# Search among crystals that contain sulfur by Fermi velocity

Using Elk 10.4.9 and PBEsol, the Fermi velocity of 9 crystals that contain sulfur is calculated one candidate at a time until a value of 4.688 ×10⁵ m/s within 0.100 ×10⁵ m/s is found. Structural relaxation had been carried out separately, with r2SCAN, prior to these calculations. The mean atomic mass is already known for each candidate and is listed below.

| candidate | structure | mean atomic mass (u) |
|---|---|---|
| YS | NiAs type | 60.5 |
| ZrS | NiAs type | 61.6 |
| YS | P6_3/mmc | 60.5 |
| VS | NiAs type | 41.5 |
| CdSnS2 | P4/mmm | 73.8 |
| CoS | NiAs type | 45.5 |
| TiS | WC type | 40.0 |
| NbS | NiAs type | 62.5 |
| TaS | NiAs type | 106.5 |

Among crystals that contain sulfur, a higher mean atomic mass has mostly gone with a higher Fermi velocity in earlier results. The choice of candidate is guided by this.

1. Calculation of the first candidate, TiS, yields 2.269 ×10⁵ m/s.
2. As the last value lies below the target, NbS, with a higher mean atomic mass of 62.5 u, follows. It yields 5.100 ×10⁵ m/s.
3. With the result too high, YS (NiAs type) is calculated next, as its mean atomic mass of 60.5 u is lower. The value obtained is 4.687 ×10⁵ m/s.

This result is close enough to 4.688 ×10⁵ m/s, and the crystal is taken as the one sought. In total, three runs were made.